A search over the biaxial strain in the (11-20) plane for the mean nearest-neighbour distance of GaSe (NiAs type)

The mean nearest-neighbour distance of GaSe (NiAs type) depends on the biaxial strain in the (11-20) plane, and the task is to find the setting at which it equals 2.818 Å within 0.002 Å. All calculations use rev-vdW-DF2 in CP2K. Runs can be carried out only at 0, +1, +2 and +3 %, so the answer has to be found among these settings.

The first calculation, at +1 %, gives 2.799 Å. Stretching a crystal usually moves its atoms apart, as is known from physics. With the current value too low, this fixes the side on which the next setting lies, and +2 % was therefore run. Its result was 2.809 Å. A straight line through the last two results reaches the target at about +2.9 %. The nearest available setting is +3 %, which gives 2.819 Å. This result lies close enough to the target, so no further runs are needed.